## Screening films that contain lead by ionisation energy

This search asks which of 13 films that contain lead has an ionisation energy of 5.258 eV to within 0.040 eV. Candidates are calculated one by one with HSE06, using VASP 6.6.1. All calculations start from structures relaxed with PBE.

Here are the band gaps of the candidates, from calculations done before.

\begin{tabular}{lrrr}
\hline
candidate & crystal structure & film & band gap (eV) \\
\hline
SnPb4Te4Se(100) & Imm2 & 9.1 Å & 1.165 \\
HfAl2PbO6(11-20) & P-3m1 & 5.2 Å & 3.115 \\
MgSnPb4S6(110) & P2/m & 3.6 Å & 0.790 \\
Pb3TeSeS(11-20) & P3m1 & 4.4 Å & 2.184 \\
Ge2PbTe3(11-20) & – & 13 Å, Pb at the surface & 0.862 \\
Sn2Pb3S5(010) & C2/m & 8.4 Å & 1.693 \\
HfPbS3(010) & Pnma & 7.6 Å & 2.724 \\
SnPbSe2(100) & P4/nmm & 6.5 Å & 0.872 \\
SiPbC2(11-20) & P3m1 & 5.1 Å & 0.793 \\
PbTe(001) & rock salt & 19.7 Å & 1.541 \\
CdPbTe2(10-10) & R-3m & 7.8 Å & 1.405 \\
Pb2SeS(11-20) & R-3m & 8.6 Å & 1.885 \\
Pb3SeS2(100) & C2/m & 12.9 Å & 1.579 \\
\hline
\end{tabular}

The choice is guided by a trend seen in earlier results for films that contain lead: a larger band gap mostly means a higher ionisation energy.

We start with PbTe(001), which gives 5.054 eV. Since the value is too low, we move to Sn2Pb3S5(010), which has a larger band gap (1.693 eV). The result is 4.923 eV. With Sn2Pb3S5(010), we moved away from the target, which the rule of thumb did not predict. The band gap alone does not decide the outcome. The search continues. We need a higher value, so we choose Pb3TeSeS(11-20) with its larger band gap of 2.184 eV. It gives 5.274 eV. The search ends here, since this crystal is the one sought.